Finding the biaxial strain in the (111) plane that gives SrH2 (fluorite) a set band gap

Which biaxial strain in the (111) plane gives SrH2 (fluorite) a band gap of 1.768 eV, within 0.006 eV? Each run is an HSE06 calculation in VASP 6.6.1. Geometry relaxation was done separately, with PBEsol. Calculations can be done at -2.4, -1.2, 0, +1.2 and +2.4 % only.

First run at 0 %: 1.705 eV. Too low. One run does not show which way to go, so a second run is made at −2.4 %: 1.650 eV. From a linear estimate, the target lies at about +2.7 %. Running the nearest setting, +2.4 %: 1.765 eV. That lies close enough to the target of 1.768 eV, and the search stops here after three runs.